Picking one of the cadmium-doped crystals by its substitution energy

The task is to find, among 11 cadmium-doped crystals, a crystal whose substitution energy is 0.85 eV within 0.03 eV. The calculations use PBE+D3(BJ) in the unnamed code. They are done one candidate at a time. The distance to the site's neighbours of every candidate is known from earlier calculations. Here they are.

<table>
<tr><th>candidate</th><th>crystal structure</th><th>defect</th><th>mean distance to neighbours (Å)</th></tr>
<tr><td>GaIn2Se3</td><td>P1</td><td>Cd-doped, cell of 36 atoms</td><td>2.6707</td></tr>
<tr><td>Ga3InS4</td><td>P3m1</td><td>Cd-doped, cell of 32 atoms</td><td>2.5209</td></tr>
<tr><td>Ga3InSe3S</td><td>P3m1</td><td>Cd-doped, +2% biaxial strain in the (0001) plane, cell of 32 atoms</td><td>2.6075</td></tr>
<tr><td>Al3Ga5Se8</td><td>P3m1</td><td>Cd-doped, cell of 64 atoms</td><td>2.6055</td></tr>
<tr><td>Al4Se3S</td><td>P3m1</td><td>Cd-doped, cell of 32 atoms</td><td>2.6124</td></tr>
<tr><td>InSe</td><td>R3m</td><td>Cd-doped, cell of 28 atoms</td><td>2.6907</td></tr>
<tr><td>GaInSe2</td><td>Pm</td><td>Cd-doped, cell of 32 atoms</td><td>2.6626</td></tr>
<tr><td>GaIn3Te2Se2</td><td>P3m1</td><td>Cd-doped, cell of 32 atoms</td><td>2.7935</td></tr>
<tr><td>Al8Se5S3</td><td>Pm</td><td>Cd-doped, cell of 32 atoms</td><td>2.6115</td></tr>
<tr><td>GaInS2</td><td>R3m</td><td>Cd-doped, cell of 28 atoms</td><td>2.5415</td></tr>
<tr><td>Ga2In2Se3S</td><td>P3m1</td><td>Cd-doped, cell of 32 atoms</td><td>2.6548</td></tr>
</table>

We know something from earlier results. In cadmium-doped crystals, the substitution energy is mostly lower when the distance to the site's neighbours is larger. The search uses this.

We calculate Cd-doped Al4Se3S first. Its substitution energy is 1.44 eV. The last result is too high. So the next candidate has a larger distance to the site's neighbours: Cd-doped GaIn3Te2Se2, at 2.7935 Å. It gives 0.59 eV. Too low. The next choice is Cd-doped InSe, whose distance to the site's neighbours is smaller, at 2.6907 Å. Its result is 0.68 eV. We are below the target. We pick a crystal with a smaller distance to the site's neighbours. That is Cd-doped Ga2In2Se3S, with 2.6548 Å, and it gives 0.84 eV. This crystal is the one sought. The search took four runs.